Which of 10 crystals of space group P4/mmm reaches a net spin moment per atom of 0.264 μB, to within 0.040 μB? Candidates are calculated in turn with r2SCAN in VASP 6.6.1.

The table below lists the mean nearest-neighbour distance of every candidate, taken from earlier calculations.

| candidate | mean nearest-neighbour distance (Å) |
|---|---|
| ScCr2CuS4 | 2.335 |
| Mn4Ga5Ni | 2.615 |
| Sr3Zr2RuO9 | 2.188 |
| HfVO4 | 2.099 |
| SrTiRu2O6 | 2.074 |
| MnFePt6 | 2.744 |
| Mn4In5Ni | 2.866 |
| HfAlCo2 | 2.579 |
| Mn4Al5Ni | 2.589 |
| HfRuPb2O6 | 2.164 |

Earlier results for crystals of space group P4/mmm show that those with a larger mean nearest-neighbour distance mostly have a larger net spin moment per atom, and this guides the choice of candidates.

The search opens with Mn4Ga5Ni, at 1.135 μB. With the result above the target, the search moves to a smaller mean nearest-neighbour distance and takes HfRuPb2O6 (2.164 Å), which gives 0.204 μB. From a linear estimate, the target should correspond to a mean nearest-neighbour distance of about 2.193 Å. Next is Sr3Zr2RuO9, whose mean nearest-neighbour distance of 2.188 Å is nearest to that, giving 0.144 μB. Sr3Zr2RuO9 does not follow the rule of thumb, since its result lies further from the target. Factors besides the mean nearest-neighbour distance play a part, and the search continues. With the result below the target, the search moves to a larger mean nearest-neighbour distance and takes ScCr2CuS4 (2.335 Å), which gives 0.000 μB. With ScCr2CuS4, the result moved the wrong way, a sign that the mean nearest-neighbour distance does not determine everything. The search proceeds nonetheless. The next candidate, HfAlCo2, has a larger mean nearest-neighbour distance of 2.579 Å, chosen because the last result was too low. Its result is 0.268 μB. With this result the crystal sought is found, and no further candidates are examined.